The target is a strain normal to the plane of −0.86 % for VW2 (Fmmm), with a tolerance of 0.20 %. We vary the biaxial strain in the (001) plane and calculate each setting with MACE-MPA-0 in MACE 0.3.16. Keep in mind that calculations can be run only at -1.6, -0.8, +0.8 and +1.6 %, so the answer has to be one of these settings.

The search begins at −1.6 %, with a result of 1.81 %.
The result so far is too high, and a crystal that is stretched in a plane usually gets thinner across it. On that basis the search continues with −0.8 %, which returns 0.90 %.
From the last two runs, a linear estimate gives about +0.75 %. At +0.8 %, the nearest available setting, the result is −0.89 %.
This meets the target of −0.86 % within the tolerance, so no further runs are needed.